Using RPBE in VASP 6.6.1, we determine at which pressure the volume per atom of HfAl2PbO6 (P4/mmm) comes to 10.418 Å³, within 0.020 Å³. For this question, results exist at 0, 2, 4 and 6 GPa only.

A first calculation at 2 GPa yields 10.520 Å³. The value so far is too high. Since pressure lowers the volume per atom, the next setting to try is 4 GPa, which gives 10.412 Å³. That result is close enough to the target of 10.418 Å³, and no further runs are needed.